### Screening films with (100) faces by ionisation energy

To find which of 11 films with (100) faces reaches an ionisation energy of 5.51 eV within 0.10 eV, calculations with PBE in CP2K are made candidate by candidate. The crystal structures had been relaxed with PBEsol before these calculations. For each candidate, earlier calculations give the band gap shown in the table.

| candidate | crystal structure | film | band gap (eV) |
|---|---|---|---|
| CoSbS(100) | Pmn2_1 | 3.6 Å | 0.2 |
| Cd2Hg3Te3Se2(100) | Imm2 | 4.5 Å | 1.6 |
| SrHfO3(100) | I4/mcm | 11.4 Å | 3.9 |
| WO3(100) | P4/ncc | 7.9 Å | 1.7 |
| Pb5TeSe4(100) | C2/m | 6.3 Å | 0.5 |
| SnSiO4(100) | Pmn2_1 | 5.9 Å | 1.4 |
| In5P3N2(100) | Imm2 | 3.9 Å | 1.6 |
| SiGe(100) | I-4m2 | 7.9 Å, H-capped | 1.2 |
| HfCdAs2O8(100) | I-4m2 | 6.9 Å | 2.8 |
| Na3VO4(100) | I-42m | 7.5 Å | 2.0 |
| LiCuS2(100) | Pnnm | 5.8 Å | 1.0 |

Earlier results for films with (100) faces show that those with a larger band gap mostly have a higher ionisation energy, which guides the choice among these candidates.

1. Calculated first, CoSbS(100) gives 4.80 eV.
2. That is too low, so a crystal with a larger band gap comes next: Pb5TeSe4(100), whose band gap is 0.5 eV. It gives 4.50 eV.
3. Here the rule of thumb fails: Pb5TeSe4(100) moved the result away from the target, and the band gap is clearly not all that counts. The search proceeds. With the result below the target, SiGe(100) is chosen for its larger band gap of 1.2 eV. It gives 4.60 eV.
4. Since the result is too low, the next candidate has a larger band gap. This is Na3VO4(100), at 2.0 eV, and it gives 5.45 eV.

Since this is within the tolerance of the target value, this crystal is the one that was looked for, found after four runs.